We look for the strain along [0001] under uniaxial stress at which Lu (hcp) has a volume per atom of 28.64 Å³, within 0.02 Å³, using PBE calculations in GPAW. Calculations are available only at the following settings: -2.25, -1.5, -0.75 and 0 %.

At -0.75 %, the result is 28.91 Å³. So far the result is too high. It is known that stretching a crystal usually gives it more volume. The search therefore continues with -1.5 % and obtains 28.77 Å³. From the last two runs, a linear estimate gives about -2.20 %. The closest available setting, -2.25 %, yields 28.63 Å³. Here the result meets the tolerance, and the search ends.

The runs described above are gathered here, with the earliest first.

```
strain (%)  volume per atom (Å³)
-0.75                      28.91
-1.5                       28.77
-2.25                      28.63
```